At what biaxial strain in the (100) plane does BaZr2PbO6 (Amm2) reach a density of 7.31 g/cm³, within 0.02 g/cm³? To find out, I run calculations with PBEsol in VASP. The setup allows runs at -3, -2, -1 and 0 %, with no settings in between or beyond these.

First run: at 0 %, the value is 7.11 g/cm³.

So far the result is too low. It is known that stretching a crystal usually lowers its density. That points to -1 % as the next setting, and it gives 7.21 g/cm³.

The straight line through the two latest points crosses the target at roughly -2.0 %. At -2 %, the nearest setting, the value is 7.31 g/cm³.

The result is within the tolerance, so no further runs are needed. The search took three runs in total.